## Matching a target density within crystals of space group R-3m

Which of 11 crystals of space group R-3m has a density of 5.19 g/cm³ within 0.30 g/cm³? The density is calculated with PBEsol in VASP, one candidate at a time. For all candidates, the mean atomic mass is known beforehand and listed below.

| candidate | mean atomic mass (u) |
|---|---|
| CoMoSi4 | 44.54 |
| La4Hf3TiO14 | 61.95 |
| Fe2Co3Pt3 | 109.22 |
| Al3Ru | 45.50 |
| Cu3Ag2 | 81.28 |
| MgAl3Si8 | 27.49 |
| Pb4TeSe3 | 149.16 |
| AlCoCu2 | 53.25 |
| Co2PI | 68.94 |
| Sc2O3 | 27.58 |
| SrPbF4 | 61.80 |

For crystals of space group R-3m, earlier results indicate that the density is mostly higher where the mean atomic mass is higher. This guides the choice.

First, Pb4TeSe3 is calculated, giving 8.37 g/cm³.

This is too high, so a crystal with a lower mean atomic mass follows: Cu3Ag2 (81.28 u), which gives 9.87 g/cm³.

The result for Cu3Ag2 runs against the rule of thumb and lies further from the target, so more than the mean atomic mass matters. We continue. A lower mean atomic mass should lower the result, so Sc2O3 (27.58 u) is calculated next, giving 2.14 g/cm³.

A linear estimate from the last two results places the target at a mean atomic mass of about 48.77 u. The closest remaining candidate is Al3Ru, at 45.50 u, which gives 5.01 g/cm³.

This is the crystal sought, and the search ends.